The lattice parameter c of Si2GeSnO8 (Cmmm) depends on the pressure, and rigid-ion Morse runs in LAMMPS are used to find where it reaches 5.7661 Å, within 0.0060 Å. The workflow accepts 0, 5, 10, 15 and 20 GPa as settings and no others.

The initial run is made at 0 GPa and gives 5.8544 Å. 10 GPa is chosen next because the value is too high and pressure usually shortens the lattice parameters. The calculation returns 5.7952 Å.

Drawing a straight line through the last two results puts the target near 14.9 GPa. The next run uses 15 GPa and gives 5.7680 Å. With this result inside the tolerance, the workflow finishes after three runs.